The question is which of 13 crystals that contain indium has an effective electron mass of 0.293 mₑ, within 0.010 mₑ. I calculate the effective electron mass for one candidate at a time with LAK in VASP. I took the crystal structures from a previous relaxation with r2SCAN.

The table below lists the band gap of each candidate, taken from earlier calculations.

```
candidate       structure  band gap (eV)
Al3InSb2P2            R3m           1.17
Sr2TaInO6            I4/m           5.10
YAlIn2N4              I-4           1.82
In8As5P3               Pm           0.87
Ga5InSb5As             Cm           0.40
Mg3ScAl3In2O12         Cm           4.02
In5As4P              Imm2           0.71
AlGaIn4N6              Cm           1.14
In3As2P              Imm2           0.85
Al2In2SbAs2P           Pm           0.88
AlGa3InP5             R3m           1.92
AlGa3InSb5            R3m           0.45
Al3In2B3N8             Pm           2.69
```

In earlier results for crystals that contain indium, the ones with a larger band gap have mostly shown a larger effective electron mass. This guides which candidate I try next.

I start with AlGa3InSb5. Its effective electron mass comes out as 0.045 mₑ. The value is below the target. I move to Al3In2B3N8, whose band gap is larger (2.69 eV), and obtain 0.348 mₑ. Linear estimate from the last two results: the target at a band gap near 2.28 eV. The closest remaining candidate is AlGa3InP5, with 1.92 eV, and it yields 0.341 mₑ. Since the result exceeds the target, I choose YAlIn2N4, with a smaller band gap of 1.82 eV. It yields 0.287 mₑ. This crystal is the one I was looking for, so the search ends here.